### The minimum direct gap of crystals that contain zirconium: locating a chosen value

Here 12 crystals that contain zirconium are searched for a minimum direct gap of 3.884 eV, within 0.040 eV, with one candidate at a time calculated by r2SCAN in the unnamed code.

Listed below is the formation energy of each candidate, taken from earlier calculations.

```
candidate           formation energy (eV/atom)
BaZr2PbO6 (I-42m)                        -3.14
SrZrAl2O6 (R32)                          -3.29
Zr2HfGeO8 (Amm2)                         -3.12
ZrO2 (P4_2/nmc)                          -3.72
ZrSiO4 (P-4m2)                           -2.77
ZrSiGe2O8 (C2/m)                         -2.46
Zr2HfO6 (Immm)                           -3.70
ZrHfO4 (P4/mmm)                          -3.71
Zr3SnO8 (Immm)                           -3.21
CaZrAl2O6 (P4/mmm)                       -3.22
Zr3TiO8 (I-42m)                          -3.63
ZrCdO3 (R-3)                             -2.72
```

Earlier results for crystals that contain zirconium show that those with a higher formation energy mostly have a smaller minimum direct gap, which guides the choice among these candidates.

1. First comes Zr2HfO6, with a minimum direct gap of 4.122 eV.
2. Too high a result calls for a higher formation energy, and Zr3TiO8, with -3.63 eV/atom, gives 3.992 eV.
3. Next, because the value is too high, comes SrZrAl2O6, whose formation energy of -3.29 eV/atom is higher. Its result is 4.061 eV.
4. Against expectation, SrZrAl2O6 led away from the target, so factors besides the formation energy matter. The search continues nonetheless. Since the result is too high, the next candidate has a higher formation energy. This is BaZr2PbO6, at -3.14 eV/atom, and it gives 3.921 eV.

Since this is within the tolerance of the target value, this crystal is the one that was looked for, found after four runs.